Finding the thickness of a film with (110) faces that gives CdS (zinc blende) a target electron affinity

Goal: an electron affinity of 4.27 eV for CdS (zinc blende), within 0.02 eV, by varying the thickness of a film with (110) faces. All runs use HSE06@PBE in GPAW. The structures were relaxed beforehand with PBE. Calculations can be run at 6.3, 8.4, 10.5 and 12.6 Å and at no other settings.

The search starts at 12.6 Å with a result of 4.37 eV. The first run used an end of the available range and gave a value above the target. Only settings on one side remain, so 8.4 Å is run next. It gives 4.19 eV.

Next run at 10.5 Å, between 8.4 Å and 12.6 Å, which bracket the target. It gives 4.26 eV. Result at 10.5 Å: 4.26 eV. This meets the target, and the search ends after three runs.